This search looks for the shear strain between [100] and [001] at which the mean nearest-neighbour distance of TaCo3Ru3Mo (P-4m2) comes to 2.6082 Å, within 0.0020 Å, using r2SCAN in VASP. The search is limited to the settings 0, +0.75, +1.5 and +2.25 %.

At 0 %, the first calculation yields 2.6297 Å.

The first run uses a setting at the end of the available range and gives a value that is too high. Only settings on one side remain, so the next run uses +0.75 %, which gives 2.6193 Å.

The last two runs, joined by a straight line, point to roughly +1.55 %. At +1.5 %, the nearest available setting, the result is 2.6078 Å.

This value falls within the tolerance, and the search concludes.